The study seeks the share of Ga replaced by Sc at which AlGa3O6 (R3) has a mean nearest-neighbour distance of 1.988 Å, within 0.003 Å. We run MACE-MPA-0 in MACE to find it. Runs are available at 0, 33.3, 66.7 and 100 % and at no other setting.

A first calculation at 0 % gives 1.922 Å. The opening run at the edge of the range returns a value below the target. That leaves settings on one side only, and 33.3 % comes next, with a result of 1.934 Å. Still short of the target, we push on in the same direction to 66.7 %, which gives 1.954 Å. The change points the right way but falls short. We go on to 100 % and obtain 1.990 Å. The result lies within the tolerance, which ends the search after four runs.